### Screening lead-doped crystals by substitution energy

One at a time, candidates from 10 lead-doped crystals are calculated with r2SCAN in the unnamed plane-wave code until one shows a substitution energy of 1.51 eV, within 0.30 eV.

The table below lists the distance to the site's neighbours of each candidate, taken from calculations made earlier.

```
candidate  crystal structure                                                             defect  mean distance to neighbours (Å)
ZnGeAs2                I-42d                                         Pb-doped, cell of 40 atoms                           2.6724
AlGa5N6                 P3m1                                         Pb-doped, cell of 48 atoms                           2.2051
HgS              zinc blende                                         Pb-doped, cell of 32 atoms                           2.8102
GaInBiAs                 R3m                                         Pb-doped, cell of 28 atoms                           2.8811
Cu3PSe4               Pmn2_1                                         Pb-doped, cell of 32 atoms                           2.9254
Zr7HfN8                 C2/m                                         Pb-doped, cell of 32 atoms                           2.4810
TaNb2C3                 Immm  Pb-doped, +2% biaxial strain in the (001) plane, cell of 30 atoms                           2.3518
Cu3AsS4               Pmn2_1                                         Pb-doped, cell of 32 atoms                           2.8079
Zn2GaNO2              Cmc2_1                                         Pb-doped, cell of 36 atoms                           2.2171
LaIrGe                I4_1md                                         Pb-doped, cell of 30 atoms                           2.7098
```

Earlier results for lead-doped crystals show that those with a larger distance to the site's neighbours mostly have a lower substitution energy. This relation guides the choice among the candidates. The first candidate is Pb-doped Cu3PSe4, whose substitution energy comes out as 0.79 eV. The result is too low. The next candidate therefore has a smaller distance to the site's neighbours: Pb-doped GaInBiAs, at 2.8811 Å, which gives 1.07 eV. A straight line through the last two results suggests a distance to the site's neighbours near 2.8115 Å. Pb-doped HgS, at 2.8102 Å, is the nearest remaining candidate and yields −0.30 eV. The value for Pb-doped HgS departs from the target, which the rule of thumb did not predict. The distance to the site's neighbours is thus not all that counts, and the search proceeds. To raise the value, a crystal with a smaller distance to the site's neighbours is needed. Pb-doped LaIrGe, with 2.7098 Å, gives 1.36 eV. This crystal meets the target, and the search ends after four runs.